Which of 9 crystals that contain molybdenum has a density of 12.199 g/cm³, within 0.200 g/cm³? The density is calculated for one candidate at a time with PBE in VASP. For all candidates, the mean atomic mass is available before the search begins. The values are as follows.

```
candidate,mean atomic mass (u)
WMo3 (Fm-3m),117.9
TiMoN2 (Imm2),43.0
TaNb5Al4Mo6 (C2),83.1
LaMo6Se8 (R-3),89.8
NiMoSi2 (Pmn2_1),52.7
VMoSi2Ge2 (F222),58.1
V4MoN5 (R-3m),37.0
NbRu2Mo (I4/mmm),97.7
Mo3GeSnC3 (P3m1),64.4
```

Among crystals that contain molybdenum, a higher mean atomic mass has mostly gone with a higher density in earlier results. This trend guides the choice of candidates.

For the first candidate, VMoSi2Ge2, the calculation gives 6.749 g/cm³. The result is below the target. The search therefore moves to a crystal with a higher mean atomic mass, WMo3 (117.9 u), which gives 12.315 g/cm³. WMo3 meets the target with 12.315 g/cm³, after two runs.